The question here is at which biaxial strain in its plane the minimum direct gap of Si3C5 (single layer) reaches 1.13 eV, within 0.02 eV. We answer it with r2SCAN calculations in GPAW. Runs can be done at -1.6, -0.8, 0, +0.8 and +1.6 %, but not at any setting in between or beyond.

The search begins at 0 %, with a result of 1.38 eV. The value is above the target, but one run alone cannot tell us which way to move. A second run at -1.6 % gives 1.13 eV. That meets the target of 1.13 eV. The search is complete after two runs.